### Screening films with (010) faces by minimum direct gap

Using r2SCAN in the unnamed code, we work through 15 films with (010) faces, one at a time, in search of a minimum direct gap of 2.3 eV within 0.2 eV.

The following table shows the mean nearest-neighbour distance of each candidate, taken from earlier calculations.

```
candidate       crystal structure    film  mean nearest-neighbour distance (Å)
AlGa3PN3(010)                  Cm   6.7 Å                                 1.92
LaTaO4(010)                  P2/c   5.7 Å                                 1.96
Ba3MoO6(010)                 C2/m   6.0 Å                                 2.11
TiO2(010)                    Pbca   4.6 Å                                 1.82
SiGeO4(010)                  Cmmm  12.3 Å                                 1.79
HfTiO4(010)                  P2/c  11.2 Å                                 1.88
RuAs2(010)                   Pnnm  12.3 Å                                 2.42
SrW2O6(010)                  C2/m   4.4 Å                                 1.88
Cs6InAs3(010)              P2_1/m  12.9 Å                                 3.21
CsCN(010)                    Amm2  11.5 Å                                 1.87
FeAsSe(010)                P2_1/c   5.8 Å                                 2.29
Ga4CdBi4S(010)                R3m   6.6 Å                                 2.63
ScAlIn2N4(010)                 Cm   8.5 Å                                 1.97
Ag2GeTeS2(010)               Imm2   5.9 Å                                 2.35
RuPSe(010)                 P2_1/c   5.9 Å                                 2.31
```

Earlier results establish a rule that holds for films with (010) faces: as the mean nearest-neighbour distance rises, the minimum direct gap mostly falls. This rule steers the search.

The first candidate is HfTiO4(010), and its minimum direct gap comes out as 3.8 eV. To bring the result down, we take a crystal with a larger mean nearest-neighbour distance, namely FeAsSe(010) at 2.29 Å. Its result is 0.4 eV. The last two results, joined by a straight line, point to a mean nearest-neighbour distance of about 2.06 Å. Among the candidates left, Ba3MoO6(010) with 2.11 Å is nearest, and its result is 3.0 eV. After three runs, the search ends without a match. The results so far and the rule that guides the search place the wanted crystal at a mean nearest-neighbour distance between 2.11 Å and 2.29 Å, yet none of the untried candidates falls in this range. The closest result is that of Ba3MoO6(010), at 3.0 eV.